## Biaxial strain in the (001) plane required for a target strain normal to the plane in Ag3As (Pmm2)

Calculations with r2SCAN, carried out in VASP, were used to determine the biaxial strain in the (001) plane at which the strain normal to the plane of Ag3As (Pmm2) equals 1.45 % within 0.30 %. Results exist for the settings -2, -1, +1 and +2 % only. Intermediate settings were not computed.

The search begins at +2 %, where the result is -2.68 %.

As a crystal that is stretched in a plane usually gets thinner across it, and the value obtained so far was too low, the search continued with +1 %. The result was -1.38 %.

A straight line through the last two runs reaches the target at about -1.2 %. The nearest available setting is -1 %, which gives 1.45 %.

The result is close enough to 1.45 %, so no further runs are needed. The search took three runs.